Strain along [010] under uniaxial stress required for a target band gap in ZrTi2GeO8 (P2)

Calculations with GLLB-SC in GPAW determine the strain along [010] under uniaxial stress at which ZrTi2GeO8 (P2) has a band gap of 4.992 eV, to within 0.008 eV. The crystal structures were relaxed beforehand with PBE. Runs are available only at -1.5, 0, +1.5 and +3 %.

Starting at +1.5 %, the calculation gives 4.886 eV. The value is too low, and one run does not show the direction. A second run at −1.5 % gives 4.989 eV. This meets the target. Result: −1.5 %, 4.989 eV, after two runs.